We require a crystal, from 9 crystals that contain cobalt, whose net spin moment per atom outside the frozen 4f shells is 1.568 μB (tolerance 0.005 μB). Each candidate is calculated in turn with VASP 6.6.1 at the PBE level.

The volume per atom of each candidate is known from earlier calculations and is listed below.

```
candidate     structure  volume per atom (Å³)
Dy2Co3Ge5          C2/c                 16.31
TbY3Co4Si4         P4mm                 17.54
SmCdCoCu4          R-3m                 15.73
Ho5In2Co2Hg2       Pbam                 22.75
Dy3GaCoSe7         P6_3                 23.23
TbMgCo             Pnma                 19.75
Pr5Co2Sb         I4/mcm                 27.14
Tb2Co3Ge5          C2/c                 16.42
SmErMn3Co14         R3m                 13.13
```

In crystals that contain cobalt, earlier calculations show the net spin moment per atom outside the frozen 4f shells tending to be smaller when the volume per atom is larger. Candidates are chosen with this in mind.

The first candidate is Tb2Co3Ge5, with a net spin moment per atom outside the frozen 4f shells of 0.058 μB. This is below the target, so a crystal with a smaller volume per atom was chosen next: SmErMn3Co14, whose volume per atom is 13.13 Å³. It gives 1.569 μB. The result lies within tolerance of the target of 1.568 μB, so the search closes with this crystal.